Question: which strain along [010] under uniaxial stress brings the volume per atom of TiSi (Pnma) to 15.01 Å³, within 0.01 Å³? Method: PBE in the unnamed plane-wave code. Calculations can be run at -1.5, 0, +1.5 and +3 % and at no other settings.

At 0 %, the first result is 14.92 Å³. The last result was too low. The choice of the next setting follows from the fact that stretching a crystal usually gives it more volume. That setting is +1.5 %. It yields 15.02 Å³.

The search ends here, after two runs. The result is within the tolerance. The setting for exactly 15.01 Å³ is about +1.35 %, by interpolation between runs.